We want a density of 7.37 g/cm³ for Ba2LaTaO6 (C2/m), within 0.01 g/cm³. The setting to change is the biaxial strain in the (001) plane. All runs are r2SCAN+D3(BJ) calculations in the unnamed code. We can only run the calculation at -3, -2, -1 and 0 %. No other settings are available.

The first setting is 0 %. It gives 7.14 g/cm³. The last run gives a value that is too low. The next setting follows from the fact that stretching a crystal usually lowers its density. It is −1 %, and it gives 7.22 g/cm³. A linear estimate puts the target at about −2.9 %. We choose the nearest setting, −3 %. The run gives 7.36 g/cm³. The result lies within the tolerance of the target value. We stop.